Using MACE with MACE-MPA-0, several runs were made to find the strain along [010] under uniaxial stress at which CoPd2PtSi4 (Pm) has a uniaxial stress of −1.83 GPa, allowing a difference of 0.20 GPa. Calculations can only be carried out at the following settings: -2, -1, +1 and +2 %.

The value at +1 %, the first setting tried, is 0.83 GPa. Because more stretching needs more tensile stress, and the value at this point is too high, it makes sense to move to −2 %. This run gave −1.72 GPa. This is within the tolerance of the target, so the search ends here.